**How the biaxial strain in the (100) plane is chosen to give NaCdSb (Pnma) a wanted in-plane stress**

The task is to find the biaxial strain in the (100) plane at which NaCdSb (Pnma) has an in-plane stress of 1.38 GPa, within 0.20 GPa. For this, calculations are made with PBEsol in the unnamed code. For this question, the settings at which runs can be carried out are -2.4, -1.2, +1.2 and +2.4 %, and no others.

To begin with, a calculation is made at +2.4 %. It gives 1.74 GPa. The result obtained so far is too high. This can be corrected by using the fact that more stretching needs more tensile stress. On that basis +1.2 % is chosen, giving 0.93 GPa. The search ends here without success. Between +1.2 % and +2.4 % there is no further setting, and the target of 1.38 GPa is passed somewhere between their results, yet both lie outside the tolerance. +2.4 % gives the nearest value, 1.74 GPa. Interpolating linearly, about +1.9 % would be needed.